At which pressure does the band gap of Sr2NbInO6 (Fm-3m) come to 5.697 eV within 0.005 eV? This was determined from a series of HSE06@PBE calculations performed with GPAW. The atomic positions and cell parameters used were those obtained from a previous PBE relaxation. Runs are available at 0, 1.5, 3 and 4.5 GPa and at no other settings.

The first run, at 0 GPa, gives 5.631 eV. An undershoot at the very first run, which used the outermost setting, leaves a single direction open. Moving one step in that direction, to 3 GPa, gives 5.697 eV. This lies within the tolerance, and the search ends here.